# Selecting from crystals that contain carbon by bulk modulus

Among 13 crystals that contain carbon, a crystal with a bulk modulus of 144.9 GPa, within 7.0 GPa, is sought. Candidates are calculated one after another with PET-OMat-S, using UPET 0.3.1. The following table gives, for each candidate, the formation energy taken from earlier calculations.

| candidate | structure | formation energy (eV/atom) |
|---|---|---|
| Si2PbC3 | I-4m2 | 0.4512 |
| ZrHf2CN2 | C2 | -1.5838 |
| Si7Ge2SnC2 | Cm | 0.2829 |
| Ta3NbC4 | Cmmm | -0.6149 |
| Ni6Cu2C | Fm-3m | -0.0025 |
| TiTa3NbC5 | Imm2 | -0.6972 |
| TaNb2CN2 | C2 | -0.9064 |
| Ti5C2N3 | C2/m | -1.4538 |
| NbCr4C5 | R-3m | 0.0439 |
| Si3Pb2C5 | P3m1 | 0.6903 |
| Ti3CdC | Pm-3m | -0.4801 |
| Fe3RuC4 | R3 | 0.5331 |
| TaVCN | P3m1 | -0.7262 |

Among crystals that contain carbon, earlier results indicate that a higher formation energy mostly goes with a lower bulk modulus. The search uses this as a guide. The first calculation concerns Ta3NbC4. Its bulk modulus comes out at 309.4 GPa. Since the value exceeds the target, the next candidate should have a higher formation energy. The calculation for Si3Pb2C5, whose formation energy is 0.6903 eV/atom, gives 141.0 GPa. The crystal thus meets the target of 144.9 GPa, and the search concludes.